## A target defect formation energy and where to find it among iodine vacancies

The task is to find, among 8 iodine vacancies, one with a defect formation energy of 3.363 eV (within 0.050 eV). Candidates are calculated one by one using PBEsol in the unnamed plane-wave code.

Here is the outward shift of the neighbours of each candidate, from earlier calculations.

```
candidate   crystal structure                                                                  defect  mean outward shift of neighbours (Å)
K3I2Cl                   C2/m  I vacancy, +2.4% biaxial strain in the (11-20) plane, cell of 23 atoms                                −0.016
LaBi2IO4               P4/mmm                                             I vacancy, cell of 31 atoms                                 0.004
CuAgI2                   P3m1                     I vacancy (next to 1 Ag and 3 Cu), cell of 35 atoms                                 2.329
MgCdI4                      –              I vacancy (next to 1 Cd and 2 Mg), sheet, cell of 35 atoms                                 0.354
La2Al2I              P6_3/mmc                                             I vacancy, cell of 39 atoms                                −0.072
Cs4ZrHfI12               R-3m                              I vacancy (next to 1 Hf), cell of 35 atoms                                 0.363
Cs3RbI2Br2               R-3m                                             I vacancy, cell of 31 atoms                                −0.022
MgI2                        –                                      I vacancy, sheet, cell of 35 atoms                                −0.059
```

In earlier results for iodine vacancies, the defect formation energy was mostly lower where the outward shift of the neighbours was larger. This helps decide which candidate to try.

1. For the I vacancy in LaBi2IO4, the first candidate, the calculation gives 2.394 eV.
2. The result is too low. We move to the I vacancy in La2Al2I, whose outward shift of the neighbours is smaller at −0.072 Å, and get 4.048 eV.
3. Since the result is too high, we turn to the I vacancy in K3I2Cl, which has a larger outward shift of the neighbours (−0.016 Å). It gives 3.681 eV.

The window for the outward shift of the neighbours is −0.016 Å to 0.004 Å, based on the results so far and the rule guiding the search. Checked against the untried candidates, it comes up empty. The nearest value we found was 3.681 eV, for the I vacancy in K3I2Cl. The search ends without a match.